For Si5SnPbC5 (P3m1), the biaxial strain in the (0001) plane is varied until the volume per atom comes to 13.867 Å³, within 0.030 Å³. The calculations use rev-vdW-DF2 in VASP 6.6.1. The choice of setting is restricted to -0.8, 0, +0.8 and +1.6 %.

At +1.6 %, the result is 14.074 Å³. Stretching a crystal usually gives it more volume. With the value too high, 0 % is the next setting, and it yields 13.674 Å³.

A straight line through the last two runs reaches the target at about +0.77 %. The nearest available setting is +0.8 %, which gives 13.876 Å³. This is within the tolerance, and the search ends after three runs.